For HfTiO4 (I-4m2), which strain along [001] under uniaxial stress gives a band gap of 2.69 eV within 0.01 eV? Calculations with r2SCAN in GPAW 26.7.0 decide. The geometries used here come from a relaxation with PBEsol. Given: calculations can be carried out at -1, 0, +1 and +2 % and at no intermediate or further setting.

At −1 %, the first run gives 2.65 eV.

The starting setting was at one end of the range, and it fell short. Hence only settings on the opposite side are left, and +1 % is tried next, giving 2.73 eV.

A straight line through the last two runs reaches the target at about 0.0 %. The nearest available setting is 0 %, which gives 2.69 eV.

This is close enough to the target, and the search ends here after three runs.

The runs, in order of execution:

| strain (%) | band gap (eV) |
|---|---|
| −1 | 2.65 |
| 1 | 2.73 |
| 0 | 2.69 |